## Search among crystals that contain tin for a specified band gap

Using GPAW with RPBE, the band gap is calculated for candidates from 9 crystals that contain tin, one at a time, until one reaches 2.302 eV within 0.100 eV. Prior to these calculations, all structures had been relaxed using PBE.

The table below lists the known mean atomic mass of each candidate.

| candidate | mean atomic mass (u) |
|---|---|
| CdSnO2 (Pm) | 65.78 |
| Mg2SiSnO6 (R3) | 29.14 |
| SiGe2Sn (P-4m2) | 73.01 |
| Ba2TiSnO6 (P4mm) | 53.72 |
| SnPbTe2 (P4/mmm) | 145.28 |
| Hf2SiSnO8 (P-1) | 52.65 |
| BaSrTiSnO6 (Pmmm) | 48.75 |
| Cu3Ag3Sn2 (R3m) | 93.96 |
| Ba2ZrSnO6 (P4/mmm) | 58.06 |

Among crystals that contain tin, a higher mean atomic mass has mostly gone with a smaller band gap in earlier results. This trend is used to choose which candidate to try.

Starting with Mg2SiSnO6 gives a band gap of 3.512 eV. This is too high, so a crystal with a higher mean atomic mass comes next: Ba2TiSnO6, whose mean atomic mass is 53.72 u. It gives 2.241 eV. With this the search is complete after two runs: this is the crystal required.